The aim was to find the pressure at which Zr3HfO8 (Pmmm) attained a lattice parameter b of 5.0676 Å within 0.0030 Å. Calculations were performed with PBE in VASP. Only the settings 0, 3, 6 and 9 GPa were available for the calculations.

At 0 GPa, the initial run resulted in 5.1069 Å.

Because pressure usually shortens the lattice parameters and the last result was too high, the search proceeded to 6 GPa. This run gave 5.0665 Å. With this value within the tolerance, the search ended.